We calculate the mean nearest-neighbour distance of HgF2 (fluorite) with r2SCAN in VASP 6.6.1 at several values of the strain along [111] under uniaxial stress, and stop when it reaches 2.3910 Å within 0.0020 Å. We restrict the search to -2.4, -1.6, -0.8 and 0 %, since the setup allows runs at these settings only.

The first run, at −2.4 %, gives 2.3591 Å. The last run leaves the value too low. It is known that stretching a crystal usually moves its atoms apart. Accordingly, the next run takes −0.8 %, giving 2.3918 Å.

The result matches 2.3910 Å within the tolerance, and the search stops after two runs. By interpolation, the setting for exactly 2.3910 Å is about −0.839 %.